## Which of the crystals that contain tin has the wanted minimum direct gap

Which of 9 crystals that contain tin has a minimum direct gap of 2.600 eV, within 0.100 eV? We calculate the minimum direct gap for one candidate at a time, using r2SCAN in VASP. We start from what is known. The following table lists the mean atomic mass of each candidate.

```
candidate	mean atomic mass (u)
TiSn3S8 (R-3m)	55.04
Mg2GeSnO6 (C2/m)	33.59
TiSn3Se8 (R-3m)	86.31
GeSnS4 (I-4)	53.26
RbSn2P3O12 (R-3)	33.77
Ge2SnTe3 (Cm)	107.80
GeSnO4 (P321)	42.56
Cs2Sn2Br3Cl3 (Pmm2)	84.93
ZrPtSn2S8 (C2/m)	65.02
```

In earlier results for crystals that contain tin, crystals with a higher mean atomic mass mostly show a smaller minimum direct gap. The choice of candidate follows this trend.

The first candidate is Mg2GeSnO6, which gives 3.154 eV.

We are above the target, so the next crystal should have a higher mean atomic mass. RbSn2P3O12 fits, with 33.77 u, and gives 4.557 eV.

For RbSn2P3O12 the value went the wrong way, although the rule of thumb said otherwise. The mean atomic mass alone does not decide the outcome, and we continue. We are above the target, so the next crystal should have a higher mean atomic mass. ZrPtSn2S8 fits, with 65.02 u, and gives 1.078 eV.

Drawing a straight line through the last two results, we expect the target near a mean atomic mass of 51.35 u. The closest remaining candidate is GeSnS4 at 53.26 u, and it gives 2.607 eV.

This crystal meets the target of 2.600 eV. The search took four runs.